We look for a volume per atom of 11.2 Å³, within 0.7 Å³, among 15 crystals that contain indium. Each candidate gets its own PET-OMAD-S calculation in UPET.

The table lists the mean atomic mass of each candidate, which is already known:

```
candidate           mean atomic mass (u)
Al2InSb3 (I-4m2)                    89.0
AlIn2N3 (P3m1)                      49.8
RbInS2 (I-42d)                      66.1
LiIn2CuSe4 (I-4)                    77.0
Li2InRh (F-43m)                     57.9
ScGa4InN6 (Cm)                      43.6
Y2AlInN4 (P3m1)                     47.0
AlGa3InSb5 (R3m)                    96.0
ScAlGaInSe6 (R3)                    73.0
Ga3In2Sb3N8 (Pm)                    57.3
In4SbAs2N (Pmm2)                    93.1
AlGa2InP4 (P222_1)                  50.6
InBP2 (P-4m2)                       46.9
InBN2 (P-6m2)                       38.4
Al3InSb4 (P-43m)                    85.4
```

Among crystals that contain indium, those with a higher mean atomic mass mostly have a larger volume per atom. We use this trend to choose the next candidate.

1. The search begins with ScAlGaInSe6. The result is 22.6 Å³.
2. Too high. Next comes ScGa4InN6, whose mean atomic mass is lower at 43.6 u. Its result is 12.5 Å³.
3. Drawing a straight line through the last two points gives a mean atomic mass near 39.8 u. InBN2, at 38.4 u, is the nearest remaining choice. It yields 11.5 Å³.

The result matches the target within the tolerance. The search ends with this crystal after three runs.